Target for this search: a minimum direct gap of 3.58 eV for SiC (P6_3mc), within 0.01 eV, set by choosing the shear strain between [1-100] and [11-20]. The runs are done with r2SCAN in VASP. At present, the calculations can be carried out at 0, +1.5, +3 and +4.5 % only.

The search begins at 0 %, which gives 3.79 eV. Starting from an end setting gave a result that is too high. The search therefore proceeds in the one direction left open, to +3 %, where the result is 3.66 eV.

Next, +4.5 % is chosen as the setting nearest to +4.8 %, where a straight line through the last two runs meets the target. It gives 3.58 eV. That is close enough to 3.58 eV, and the search stops after three runs.